Which of 11 crystals of 5 elements has a band gap of 2.24 eV, within 0.10 eV? We compute the band gap one candidate at a time with r2SCAN in the unnamed code. These calculations use structures relaxed with PBE. The known mean atomic mass of each candidate:

```
candidate,structure,mean atomic mass (u)
Al2In2BiSbP2,Pc,84.5
BaSrRuSnO6,I-4,54.1
Zn4SiGeSn2O12,R3,39.6
Ba2Ca2TiRuO8,Amm2,45.1
Ba4ZrHfTi2O12,Amm2,55.3
ZrSi2Ge2SnN8,Pm,37.4
Ba2NaLaTi4O12,P4/mmm,41.0
Ni2PdRuSi2Ge2,Pm,65.8
MgZnCd4PdPt,Fmm2,105.1
HfSiGeSnO8,Cm,43.8
AlIn6BP6N2,Imm2,58.8
```

Earlier results show that, for crystals of 5 elements, the band gap is mostly smaller when the mean atomic mass is higher. This guides which candidate comes next.

The search begins with Zn4SiGeSn2O12, at 2.09 eV. Too low. Next is ZrSi2Ge2SnN8, with the lower mean atomic mass of 37.4 u, giving 2.23 eV. That is within tolerance. This crystal is the one looked for, and the search ends.